Matching a required formation energy within crystals that contain niobium

The search covers 15 crystals that contain niobium, and ends when a candidate with a formation energy of -0.949 eV/atom, within 0.100 eV/atom, is found. Each LDA calculation is done in SIESTA. The table below gives the known mean atomic mass of every candidate.

<table>
<tr><th>candidate</th><th>mean atomic mass (u)</th></tr>
<tr><td>HfNb2CN2 (P3m1)</td><td>67.4</td></tr>
<tr><td>NbW (CsCl type)</td><td>138.4</td></tr>
<tr><td>NbWO4 (Cmmm)</td><td>56.8</td></tr>
<tr><td>Nb2WMoS8 (Cm)</td><td>60.2</td></tr>
<tr><td>NbMoSe3S (P3m1)</td><td>76.3</td></tr>
<tr><td>TaNb3C4 (Pm-3m)</td><td>63.5</td></tr>
<tr><td>Rb2TaNbO6 (Fm-3m)</td><td>54.1</td></tr>
<tr><td>NbBi (I4_1md)</td><td>150.9</td></tr>
<tr><td>TaNbC2 (P4/mmm)</td><td>74.5</td></tr>
<tr><td>NbPtSe4 (P2_1/m)</td><td>100.6</td></tr>
<tr><td>Nb3Al2GaN8 (Pm)</td><td>36.7</td></tr>
<tr><td>NbW3 (R-3m)</td><td>161.1</td></tr>
<tr><td>Ta2NbGe6 (C222)</td><td>99.0</td></tr>
<tr><td>Nb2AsP (Imm2)</td><td>72.9</td></tr>
<tr><td>TiNbSiC (R3m)</td><td>45.2</td></tr>
</table>

The choice is guided by earlier results for crystals that contain niobium: in these, the formation energy is mostly higher where the mean atomic mass is higher.

The first calculation, for HfNb2CN2, gives a formation energy of -1.526 eV/atom. The result falls short of the target, so a crystal with a higher mean atomic mass is needed. Ta2NbGe6, with 99.0 u, gives -0.327 eV/atom. A linear estimate from the last two results points to a mean atomic mass of roughly 82.6 u. The closest remaining candidate is NbMoSe3S, at 76.3 u, which gives -0.885 eV/atom. With this result the crystal sought has been found, and the search ends.